The aim is to find which of 13 crystals that contain magnesium has a basal-plane lattice thermal conductivity at 300 K of 20.2 W/(m K), to within 2.0 W/(m K). The basal-plane lattice thermal conductivity at 300 K is calculated for one candidate at a time with PBEsol in Quantum ESPRESSO 7.5. Previously calculated values of the transverse speed of sound are as follows for each candidate.

```
candidate  structure  transverse speed of sound (km/s)
KMgAs         P4/nmm                              2.55
MgCO3           R-3c                              4.69
MgGeN2         I-42d                              4.23
K2MgF4        I4/mmm                              3.09
MgF2          rutile                              4.01
NaMgAs        P4/nmm                              2.66
MgCdTe2        P-4m2                              1.62
MgAl2C2        P-3m1                              5.64
MgZnO2           R3m                              3.13
MgPbSe2         R-3m                              2.15
MgZn2O3        I-4m2                              2.94
MgZnO2         P-6m2                              3.38
Mg3BN3        P4/mmm                              4.26
```

Earlier results for crystals that contain magnesium show that those with a higher transverse speed of sound mostly have a higher basal-plane lattice thermal conductivity at 300 K, which guides the choice of candidate.

1. First, Mg3BN3 is calculated: 18.1 W/(m K).
2. Since this lies below the target, the next candidate is MgCO3, with a higher transverse speed of sound of 4.69 km/s. It gives 15.4 W/(m K).
3. MgCO3 goes against the expected trend, moving the result away from the target. Other factors besides the transverse speed of sound must matter. As the result is too low, the search moves to a higher transverse speed of sound, choosing MgAl2C2 (5.64 km/s). This gives 20.8 W/(m K).

This is the crystal that matches 20.2 W/(m K), so the search finishes here.